At which biaxial strain in the (10-10) plane does the minimum direct gap of CaSnB2O6 (R-3) equal 4.078 eV, within 0.005 eV? The question is answered by PBE calculations in GPAW 26.7.0. The setting can take only the values -1.5, -1, -0.5 and 0 %, and no others are available for calculation.

The first run, at 0 %, gives 4.041 eV. The value from the first run was too low, and that run already used an extreme setting. So the search can only go one way. −0.5 % comes next and gives 4.075 eV. This result lies within the tolerance, and the search ended.